Sought is the biaxial strain in the (0001) plane that brings the band gap of KAlSiO4 (P6_3) to 4.364 eV, to within 0.020 eV, as calculated with PBEsol in VASP. Only the following settings are available: -2, -1, 0, +1 and +2 %.

At 0 %, the first run gives 4.529 eV. Too high so far. A second run at −1 %, needed to see the direction, gives 4.606 eV.

From the last two runs, a linear estimate gives about +2.1 %. Of the settings available, +2 % is nearest: 4.359 eV. That result is close enough to the target of 4.364 eV, and the search stops after three runs.

All runs described above are listed below in the order in which they were made.

| strain (%) | band gap (eV) |
|---|---|
| 0 | 4.529 |
| −1 | 4.606 |
| 2 | 4.359 |